We want the band gap of MoSe2 (P6_3/mmc) to come to 0.770 eV, within 0.010 eV, and ask which biaxial strain in the (0001) plane achieves this. The answer comes from LDA calculations in GPAW 26.7.0. We can carry out runs at -3, -1.5, 0, +1.5 and +3 % and at no other settings.

Starting at 0 %, we find 0.704 eV.
Too low, then. One point says nothing about direction, so we add a run at -1.5 % and obtain 0.765 eV.
This is within the tolerance, and the search ends here after two runs.